# How to pick, from crystals of three elements, a crystal with a given effective electron mass

The task is to pick out, from 9 crystals of three elements, one that has an effective electron mass of 0.466 mₑ within 0.020 mₑ. We calculate the effective electron mass for a single candidate at a time with optB88-vdW, run in SIESTA. Before these calculations, the crystal structures had already been relaxed with a different method, r2SCAN+D3(BJ).

The band gap of each candidate is already known from earlier calculations, and the table below lists it.

```
candidate,structure,band gap (eV)
B2PN,Amm2,1.1
GaInSe2,P3m1,0.5
HfSeS,P2_1/m,0.8
HfSeS,C2/m,0.8
MgSn5O6,P4mm,0.6
PtSn2S6,C2/m,1.2
In3Se2S,Cm,0.5
GaInS2,P6_3mc,1.0
ZnSn5O6,P4mm,0.6
```

We can let earlier results guide the search. Among crystals of three elements, those with a larger band gap have mostly also shown a larger effective electron mass.

We begin with In3Se2S, whose effective electron mass comes out as 0.097 mₑ. This is too low, so we next try a crystal with a larger band gap: GaInS2, whose band gap is 1.0 eV. It gives 0.164 mₑ. To bring the value up toward the target, we pick a crystal with a larger band gap, namely PtSn2S6 with 1.2 eV. It yields 0.450 mₑ. Since this result falls within the tolerance, we have found the crystal that matches 0.466 mₑ, after three runs.